**Target volume per atom for Si3N4 (P6_3/m) through adjustment of the biaxial strain in the (0001) plane**

We want to find the biaxial strain in the (0001) plane at which Si3N4 (P6_3/m) has a volume per atom of 10.766 Å³, give or take 0.040 Å³. The runs use MACE-MPA-0 in MACE 0.3.16. For this question the available settings are -2.4, -1.2, 0, +1.2 and +2.4 %. Intermediate values cannot be run.

At 0 %, the first calculation gives 10.582 Å³. The result so far is too low, and stretching a crystal usually gives it more volume. On that basis the search continues with +2.4 %, which returns 10.991 Å³.

A linear estimate from the last two runs puts the target near +1.1 %. We run at +1.2 %, the closest setting available, and get 10.782 Å³. With this result inside the tolerance, the search is complete. It took three runs in total.